# A crystal with a set mean nearest-neighbour distance among crystals that contain oxygen

Search among 11 crystals that contain oxygen for a mean nearest-neighbour distance of 1.912 Å within 0.020 Å, calculating one candidate at a time with MACE-MPA-0 in MACE. Candidates and their known mean atomic mass:

| candidate | mean atomic mass (u) |
|---|---|
| Li2TaNbO6 (P4/mmm) | 38.4 |
| SrSc2B2O7 (R32) | 25.9 |
| La2NiO4 (I4/mmm) | 57.2 |
| Li3Al2GaO6 (Cm) | 20.0 |
| SiGeO4 (R-3m) | 27.5 |
| HfSnO4 (R-3m) | 60.2 |
| VCrO3 (R32) | 30.2 |
| ZnGeO2 (Cmc2_1) | 42.5 |
| RbNiP3O9 (R3) | 27.2 |
| BaSnSeO2 (P4/mmm) | 73.4 |
| PbZrO3 (Imma) | 69.3 |

For crystals that contain oxygen, earlier results link a higher mean atomic mass mostly to a larger mean nearest-neighbour distance, which guides the next choice. Run 1 is SrSc2B2O7, with mean nearest-neighbour distance at 1.610 Å. The result is too low, so ZnGeO2 follows, its mean atomic mass higher at 42.5 u. Result 1.923 Å. It is within tolerance, so this is the crystal sought.